For Ni (fcc), the aim is a net spin moment per atom of 0.394 μB within 0.020 μB. The share of Ni replaced by Pt is varied, and each setting is calculated with r2SCAN in VASP. Structural relaxation had been done separately, with PBEsol, prior to the calculations reported here. The calculations are restricted to the following settings: 0, 25, 50 and 75 %.

A first calculation at 0 % gives a value of 0.715 μB. With the first run at the extreme setting and its value too high, there is no room to move outward. The search proceeds with 50 % and obtains 0.607 μB. Going further in the same direction, to 75 %, gives 0.392 μB. The result is close enough to the target of 0.394 μB, and the search stops after three runs.